# Locating the biaxial strain in the (001) plane that yields a desired strain normal to the plane for Na2Ti2Sb2O (I4/mmm)

Using Quantum ESPRESSO with PBE, we search for the biaxial strain in the (001) plane that brings the strain normal to the plane of Na2Ti2Sb2O (I4/mmm) to 2.813 % within 0.300 %. Only the settings -2.4, -1.2, +1.2 and +2.4 % are admissible for the calculations.

The first run, at +2.4 %, gives -2.299 %.

The value obtained so far is too low. It is known that a crystal that is stretched in a plane usually gets thinner across it, so the search moves to -1.2 % and obtains 1.312 %.

The last two results, joined by a straight line, meet the target at roughly -2.7 %. At -2.4 %, the nearest setting, the calculation yields 2.778 %.

No further adjustment is required, as this result meets the tolerance.

Below, the runs appear in the order in which they were made.

```
strain (%)  normal strain (%)
2.4                    -2.299
-1.2                    1.312
-2.4                    2.778
```